Searching crystals of two elements for a target minimum direct gap

We calculate the minimum direct gap of 9 crystals of two elements one after another, with LDA in Quantum ESPRESSO, until one lands within 0.100 eV of 1.025 eV. A prior relaxation with PBEsol supplies the structures used here.

Already known for each candidate is the mean atomic mass, listed here:

| candidate | structure | mean atomic mass (u) |
|---|---|---|
| BeS | zinc blende | 20.5 |
| SiGe | Pmma | 50.4 |
| Nb2O5 | I4/mmm | 38.0 |
| BP | zinc blende | 20.9 |
| AlAs | Pa-3 | 51.0 |
| HgSe | P3_121 | 139.8 |
| Nb2O5 | Cmmm | 38.0 |
| WSe3 | P4/ncc | 105.2 |
| Si3N4 | Fd-3m | 20.0 |

The choice follows a trend seen in earlier results for crystals of two elements. Those with a higher mean atomic mass mostly have a smaller minimum direct gap.

We start with AlAs. Its minimum direct gap comes out as 0.270 eV. Since the value is too low, we choose Nb2O5 (I4/mmm), whose mean atomic mass is lower at 38.0 u. Its result is 0.975 eV. This crystal is the one the search looks for, and the search ends after two runs.